This search sought the pressure giving Si5Ge (P2/m) a lattice parameter a of 6.726 Å, within 0.004 Å. All runs used SevenNet-0 with SevenNet. Runs were possible only at 0, 1, 2 and 3 GPa.

A first calculation at 0 GPa returned 6.753 Å. It is known that pressure usually shortens the lattice parameters. Because the current value was too high, 2 GPa was chosen next. It gave 6.703 Å. From a straight line through the last two points, the target lay at about 1.1 GPa. A run at the nearest available setting, 1 GPa, returned 6.727 Å. This was within the tolerance, and the search for 6.726 Å ended after three runs.

Below is the full sequence of runs, given in the order they were performed.

```
pressure (GPa)	a (Å)
0	6.753
2	6.703
1	6.727
```